### TiPd3 (Cu3Au type): adjusting strain along [001] under uniaxial stress to reach a target transverse strain

The aim is to find the strain along [001] under uniaxial stress at which TiPd3 (Cu3Au type) has a transverse strain of −0.31 %, to within 0.07 %. The runs use SevenNet-0 in SevenNet. We can only run the calculations at -1.6, -0.8, +0.8 and +1.6 %.

At −0.8 %, the first result is 0.33 %.

Our value is too high, and a crystal that is stretched in one direction usually shrinks across it. The search therefore moves to +1.6 %, where we get −0.64 %.

A linear estimate based on the last two runs gives +0.78 %. Next is +0.8 %, the closest available setting, with a result of −0.32 %.

That is within the tolerance, and the search ends after three runs.